The task is to identify, among 10 crystals of space group P-31m that contain oxygen, a crystal whose longitudinal speed of sound equals 4.607 km/s within 0.100 km/s. Calculations are performed with SevenNet-0 in SevenNet for one candidate at a time. The table below gives, for each candidate, the volume per atom obtained in earlier calculations.

<table>
<tr><th>candidate</th><th>volume per atom (Å³)</th></tr>
<tr><td>NiP2O6</td><td>8.92</td></tr>
<tr><td>ZrGe2O6</td><td>10.82</td></tr>
<tr><td>Cu5Pb2O6</td><td>13.93</td></tr>
<tr><td>PbSb2O6</td><td>15.27</td></tr>
<tr><td>NiAs2O6</td><td>10.24</td></tr>
<tr><td>NiSb2O6</td><td>11.85</td></tr>
<tr><td>ThHf2O6</td><td>14.24</td></tr>
<tr><td>PbAs2O6</td><td>13.27</td></tr>
<tr><td>ThSn2O6</td><td>14.29</td></tr>
<tr><td>ThZr2O6</td><td>14.62</td></tr>
</table>

Since earlier results for crystals of space group P-31m that contain oxygen show a lower longitudinal speed of sound mostly accompanying a larger volume per atom, this relation serves as a guide in the search.

For PbAs2O6, with which the search opens, the result is 5.178 km/s. The result is above the target, so we continue with ThHf2O6, a candidate with a larger volume per atom (14.24 Å³), and obtain 5.296 km/s. For ThHf2O6 the result departs from the target instead of approaching it, so the volume per atom cannot be all that matters. The search goes on from here. Because the last result is too high, we move to ThZr2O6, whose volume per atom of 14.62 Å³ is larger. The calculation yields 5.996 km/s. Against the expectation, the value for ThZr2O6 lies further from the target, which shows that the volume per atom does not determine the outcome by itself. We proceed with the search. Because the last result is too high, we move to PbSb2O6, whose volume per atom of 15.27 Å³ is larger. The calculation yields 4.622 km/s. With this value inside the tolerance, the crystal sought has been found, and the search ends after four runs.